**Finding the pressure that gives Hf3Pt (P6_3/mmc) the wanted volume per atom**

For Hf3Pt (P6_3/mmc), I look for the pressure that brings the volume per atom to 18.7 Å³, with a tolerance of 0.1 Å³. Each run is a SevenNet-0 calculation in SevenNet 0.13.0. For this question, I am limited to 0, 2.5, 5 and 10 GPa.

My first run is at 0 GPa. The result is 20.0 Å³.

My result is too high at this point. Since pressure lowers the volume per atom, the next setting should be 5 GPa. It gives 19.3 Å³.

From the last two runs, a straight line suggests about 9.3 GPa. I take 10 GPa, the nearest available setting, which gives 18.7 Å³.

This result lies within the tolerance of the target value, so no further run is needed.